Selection of a crystal with a prescribed formation energy from crystals that contain tungsten

Out of 9 crystals that contain tungsten, the search looks for one with a formation energy of -0.288 eV/atom ± 0.060 eV/atom. Each candidate is calculated in turn with PBE in CP2K.

Listed below is the mean atomic mass of each candidate, which is known beforehand.

| candidate | mean atomic mass (u) |
|---|---|
| WSi2PbO8 (Pm) | 48 |
| VW2CN2 (Cm) | 76 |
| Al10WMo (P312) | 46 |
| RuWO5 (Amm2) | 52 |
| CdW6PbSe6 (P-6) | 135 |
| Hf2WCN2 (P3m1) | 97 |
| Ta3W3B2P2 (Amm2) | 118 |
| W3Si2Ge4 (Fmm2) | 100 |
| ReW (Cmmm) | 185 |

For crystals that contain tungsten, earlier results indicate that mean atomic mass and formation energy mostly rise together. Candidates with a higher mean atomic mass are therefore expected to have a higher formation energy.

For WSi2PbO8, the first crystal calculated, the formation energy is -1.999 eV/atom. This result is too low. A crystal with a higher mean atomic mass is therefore next. This is CdW6PbSe6, with a mean atomic mass of 135 u. It gives -0.165 eV/atom. A straight line through the last two results puts the target at a mean atomic mass of about 129 u. Of the remaining candidates, Ta3W3B2P2 comes nearest (118 u) and gives -0.400 eV/atom. After three runs, the search is complete and has not found the wanted crystal. The interval from 118 u to 135 u is where its mean atomic mass is expected to lie, judging by the results so far and the search rule, yet no remaining candidate falls inside it. The value closest to the aim of -0.288 eV/atom was -0.400 eV/atom, obtained for Ta3W3B2P2.